Locating the strain along [0001] under uniaxial stress at which Mg6ZnS7 (R-3m) reached the desired volume per atom

We sought the strain along [0001] under uniaxial stress at which Mg6ZnS7 (R-3m) had a volume per atom of 17.220 Å³, within 0.020 Å³, and answered the question with PBEsol in VASP 6.6.1. Calculations could be performed at -2, -1, 0, +1 and +2 %, and at these settings alone.

The first run, at 0 %, gave 17.132 Å³.

The current result was too low. As stretching a crystal usually gives it more volume, the setting was moved to +1 %, where the value came out at 17.228 Å³. The run at +1 %, with 17.228 Å³, met the target. In all, two runs had been made.